# Which of the crystals of four elements has the effective hole mass I am after

I want to find which of 9 crystals of four elements has an effective hole mass of 0.668 mₑ, within 0.020 mₑ. I calculate the effective hole mass for one candidate at a time with r2SCAN in VASP.

I collected the minimum direct gap of the candidates from earlier calculations:

| candidate | structure | minimum direct gap (eV) |
|---|---|---|
| LiInCd2Se4 | I-42m | 1.64 |
| ScInB2S6 | R-3 | 2.00 |
| CsKICl | R3m | 4.36 |
| YScGaN3 | Pm | 1.46 |
| Zn4Te2SeS | Pmm2 | 1.44 |
| Mg2Zn3TeS4 | R3m | 0.69 |
| MgZn2CdTe4 | P-4m2 | 1.71 |
| Be3Cd3SeS5 | P3m1 | 2.13 |
| Sc4GaIn3N8 | Pm | 1.66 |

For crystals of four elements, earlier results suggest that when the minimum direct gap is larger, the effective hole mass is mostly larger as well. That guides my next pick. The first candidate is Sc4GaIn3N8, and its effective hole mass comes out as 0.548 mₑ. The result is below the target, so I picked ScInB2S6, with a larger minimum direct gap of 2.00 eV. Result: 0.661 mₑ. This is within tolerance, so the search ends here after two runs.